The task is to find the biaxial strain in its plane that gives CrGeTe3 (single layer) a band gap of 0.357 eV within 0.030 eV. Each run is an r2SCAN calculation in GPAW 26.7.0. These runs start from structures that had already been relaxed with PBEsol. Only -2.4, -1.2, 0, +1.2 and +2.4 % are available as settings for the runs.

The first run is at 0 % and gives 0.539 eV.

The value is above the target. With a single point the direction is unknown, so I tried -2.4 % next, which gives 0.146 eV.

A straight line through the last two runs reaches the target at about -1.1 %. The nearest available setting is -1.2 %, which gives 0.373 eV.

This is close enough to 0.357 eV, and the search ends after three runs.

The table below lists every run from the steps above in chronological order.

```
strain (%)  band gap (eV)
0                   0.539
-2.4                0.146
-1.2                0.373
```